I looked for the strain along [001] under uniaxial stress that brings the band gap of BP (zinc blende) to 1.24 eV, within 0.02 eV, using r2SCAN+rVV10 in VASP 6.6.1. Only -2.4, -1.6, -0.8 and 0 % are available as settings for the runs, so intermediate values can't be checked directly.

At -2.4 %, the first calculation comes out at 0.92 eV. That first value was too low, and because it came from the setting at the edge of the range, there's just one direction left to try. -1.6 % came next and gave 1.08 eV.

A straight line through the last two runs hits the target at about -0.80 %. The nearest setting available is -0.8 %, which gives 1.24 eV. Good enough, as it's inside the tolerance, and the search ends there.